## Screening crystals of space group Cmc2_1 by band gap

We want a crystal among 15 crystals of space group Cmc2_1 whose band gap is 1.05 eV to within 0.20 eV. Each candidate is calculated separately with r2SCAN in the unnamed code. Earlier calculations give the formation energy of each candidate:

```
candidate  formation energy (eV/atom)
Ba2YInTe5                       -1.58
SiGe3Sn2                         0.05
Ga3AsN2                         -0.40
Ti2N2O                          -2.04
Ag5SbS4                         -0.20
Mg2PN3                          -1.12
ZrHf2AlN                        -1.07
BaMgF4                          -4.02
ScTaO4                          -3.34
SrZnF4                          -3.40
Cu2GeSe2S                       -0.32
WP2                             -0.41
CrMo2N3                         -0.46
LaSbO4                          -2.57
TaVO4                           -2.76
```

The choice follows a trend from earlier results for crystals of space group Cmc2_1: where the formation energy is higher, the band gap is mostly smaller.

For BaMgF4, the first candidate, the calculated band gap is 8.00 eV. This is too high, so the next candidate has a higher formation energy: SiGe3Sn2, at 0.05 eV/atom. It gives 0.17 eV. The last two results, joined by a straight line, point to a formation energy of roughly -0.41 eV/atom. Among those left, WP2 is closest at -0.41 eV/atom, and its result is 0.00 eV. WP2 goes against the rule of thumb, since its result lies further from the target. The formation energy alone does not decide the outcome. Since the value falls short of the target, we pick ZrHf2AlN, with a lower formation energy of -1.07 eV/atom. Its result is 0.00 eV. The result lies below the target. A crystal with a lower formation energy comes next, Ba2YInTe5 (-1.58 eV/atom), and gives 1.11 eV. This crystal is the match, and the search concludes.